## WMoP2Cl2 (P-6m2): finding the pressure for a given lattice parameter a

Problem: at which pressure does the lattice parameter a of WMoP2Cl2 (P-6m2) reach 2.9964 Å, to within 0.0020 Å? This is answered by calculations with PBE+D3(BJ) in VASP 6.6.1. We may carry out runs at 0, 1.5, 3 and 6 GPa and at no intermediate or additional settings.

The first run, at 0 GPa, gives 3.0070 Å.

The current result is too high. Given that pressure usually shortens the lattice parameters, 3 GPa is the sensible next choice, and it yields 2.9845 Å.

A straight line through the two latest results meets the target near 1.4 GPa, so the next run is at 1.5 GPa: 2.9956 Å.

That is close enough to the target, so we stop here.